The aim was to find the biaxial strain in its plane at which the minimum direct gap of HfSeO (single layer) reached 2.20 eV within 0.01 eV. This was determined from r2SCAN calculations in VASP. The grid of settings comprised 0, +0.5, +1 and +2 % only.

The search began at 0 %, where the value was 2.07 eV.

The starting run was made at the end of the available range, and its value was too low. Only settings on one side were left, and +1 % was tried next. It gave 2.13 eV.

The straight line through the previous two runs crossed the target at about +2.17 %. At +2 %, the setting nearest to this, the value was 2.20 eV.

This agreed with the target of 2.20 eV within the tolerance, and no more runs were needed after three runs.